**Finding the biaxial strain in the (001) plane that gives CrFeB8 (P2/m) a target in-plane stress**

The aim is to find the biaxial strain in the (001) plane at which CrFeB8 (P2/m) has an in-plane stress of 11.263 GPa to within 1.000 GPa, using MACE-MPA-0 in MACE. We can carry out calculations at -2.4, -1.2, +1.2 and +2.4 %, and at no other settings.

At −1.2 % the result is −6.440 GPa. Because more stretching needs more tensile stress, a result that is too low calls for a move towards +1.2 %. That run gives 5.911 GPa.

Drawing a straight line through the last two results suggests about +2.2 %. The nearest setting we can use is +2.4 %, giving 11.181 GPa. That is within the tolerance of the target, so the search stops here.